Searching crystals of space group P6_3/mmc for a target Young's modulus

We search 13 crystals of space group P6_3/mmc for one with a Young's modulus of 181.95 GPa, within 10.00 GPa. Each candidate is calculated in turn with PBEsol in SIESTA 5.4.2.

The table below lists the formation energy of each candidate, taken from earlier calculations.

```
candidate  formation energy (eV/atom)
BaLiPdH3                        -0.59
ZnWN2                           -0.67
SiSb                             0.30
Na3P                            -0.36
Li3Sb                           -0.64
CdWN2                           -0.42
ScN                             -2.19
Li3As                           -0.73
LuAuO2                          -2.26
LiTaO2                          -2.57
ScInO3                          -2.65
GaBiO3                          -1.50
NaTaO2                          -2.40
```

The choice is guided by a trend seen in earlier results for crystals of space group P6_3/mmc: a higher formation energy mostly means a lower Young's modulus.

The search begins with GaBiO3. Its calculated Young's modulus is 115.70 GPa. The result is below the target. Next is ScN, with a lower formation energy of -2.19 eV/atom, which gives 185.48 GPa. So this is the crystal that matches the target of 181.95 GPa, and the search ends.